Calculations with Stillinger-Weber in LAMMPS were used to determine the biaxial strain in the (0001) plane at which ZnS (P6_3mc) attains a volume per atom of 19.89 Å³, within 0.03 Å³. Only the settings -1.6, -0.8, 0, +0.8 and +1.6 % are accessible in the present set of runs.

We started at 0 %, which gives 19.75 Å³.

At this stage the result was too low. It is known that stretching a crystal usually gives it more volume, so +0.8 % was chosen next, giving 19.89 Å³. This lies within the tolerance, and the search for 19.89 Å³ ended after two runs.